This search looked among 11 films with (10-10) faces for one with a surface energy of 0.43 J/m², within 0.10 J/m², calculating one candidate after another with SevenNet-l3i5+D3(BJ) in SevenNet 0.13.0. Values of the mean nearest-neighbour distance from earlier calculations are given below for all candidates.

| candidate | crystal structure | film | mean nearest-neighbour distance (Å) |
|---|---|---|---|
| CdS(10-10) | wurtzite | 7.2 Å | 2.474 |
| CsCdBr3(10-10) | P6_3/mmc | 19.8 Å | 2.992 |
| AlP(10-10) | wurtzite | 10.0 Å | 2.325 |
| GaInS3(10-10) | R32 | 5.5 Å | 2.314 |
| Al5GaN6(10-10) | P31m | 9.4 Å | 1.852 |
| ZnO(10-10) | wurtzite | 8.5 Å | 1.924 |
| Na2MgPb(10-10) | P6_3/mmc | 4.5 Å | 2.981 |
| Si5PbC6(10-10) | P31m | 4.8 Å | 1.835 |
| ZnTe(10-10) | P6_3mc | 8.7 Å | 2.558 |
| InSb(10-10) | wurtzite | 15.7 Å | 2.827 |
| AlN(10-10) | wurtzite | 8.1 Å | 1.830 |

Previous results for films with (10-10) faces indicated that the surface energy mostly fell as the mean nearest-neighbour distance rose, those with a larger mean nearest-neighbour distance having a lower surface energy. The search followed this. For AlN(10-10), the first candidate, the surface energy came out as 2.58 J/m². This was too high, so a crystal with a larger mean nearest-neighbour distance came next: InSb(10-10), whose mean nearest-neighbour distance was 2.827 Å. It gave 0.45 J/m². Its result matched 0.43 J/m² within the tolerance, which made it the crystal looked for.